Identification of a crystal with a specified mean nearest-neighbour distance among crystals that contain lithium

Among 14 crystals that contain lithium, the one with a mean nearest-neighbour distance of 2.728 Å, within 0.030 Å, is sought. The mean nearest-neighbour distance is calculated with PBEsol in Quantum ESPRESSO for one candidate at a time. Before the search, the mean atomic mass of each candidate is already available, as shown in the following table.

| candidate | structure | mean atomic mass (u) |
|---|---|---|
| Li6HS2Br | C2 | 18.67 |
| Li5Br4F | I4/mmm | 37.33 |
| Li8PbO6 | R-3 | 23.91 |
| LiAg5Sn2 | Pm | 97.96 |
| KLiF2 | P4/mmm | 21.01 |
| NaLiTa2O6 | R3 | 48.78 |
| LiNi2Ge | Heusler | 49.24 |
| Li2AlAg | F-43m | 37.18 |
| LiZrAlPd | F-43m | 57.89 |
| Li2TaNbO6 | I4mm | 38.37 |
| LiIO4 | I4_1/a | 32.97 |
| Li2MnF6 | P4_2/mnm | 20.31 |
| LiTaO3 | R-3c | 47.18 |
| LiClO4 | P4_2/nmc | 17.73 |

Among crystals that contain lithium, earlier results show that the mean nearest-neighbour distance is mostly larger where the mean atomic mass is higher. The candidates are chosen with this in mind.

1. The first candidate is LiNi2Ge, for which a mean nearest-neighbour distance of 2.424 Å is obtained.
2. The last result falls short of the target. A candidate with a higher mean atomic mass is therefore calculated: LiZrAlPd (57.89 u), which yields 2.727 Å.

The target is thereby met within the tolerance, and this crystal is taken as the one looked for.